**Finding a crystal with a chosen mean nearest-neighbour distance among crystals that contain manganese**

Among 8 crystals that contain manganese, we look for one whose mean nearest-neighbour distance comes to 2.48 Å, allowing 0.02 Å either way. We calculate the mean nearest-neighbour distance with WC in GPAW 26.7.0, one crystal at a time.

We already know the mean atomic mass of every candidate. It is shown in the table below.

| candidate | structure | mean atomic mass (u) |
|---|---|---|
| Mn3GaC | Pm-3m | 49.3 |
| MnGaPd2 | Heusler | 84.4 |
| MnFe2Si | Heusler | 48.7 |
| TaMnN2 | P-6m2 | 66.0 |
| MnInNi2 | Heusler | 71.8 |
| MnGaPt2 | Heusler | 128.7 |
| RbMnBi | P4/nmm | 116.5 |
| Mn3AlC | Pm-3m | 40.8 |

Earlier calculations on crystals that contain manganese show a trend that guides our choice: crystals of this kind with a higher mean atomic mass mostly have a larger mean nearest-neighbour distance.

1. First we take TaMnN2, for which the mean nearest-neighbour distance is 2.12 Å.
2. Too low. So the next pick has a higher mean atomic mass. MnGaPd2, with 84.4 u, gives 2.65 Å.
3. A linear estimate from the last two results suggests a mean atomic mass of about 78.5 u. Among the crystals still left, MnInNi2 is nearest, at 71.8 u. Its result is 2.58 Å.

Here the search stops without a result. If we follow the rule that guided it and look at the values gathered so far, the mean atomic mass we are after should be between 66.0 u and 71.8 u. No untried candidate sits inside those bounds. Of all the crystals we computed in three runs, MnInNi2 came closest, with a value of 2.58 Å.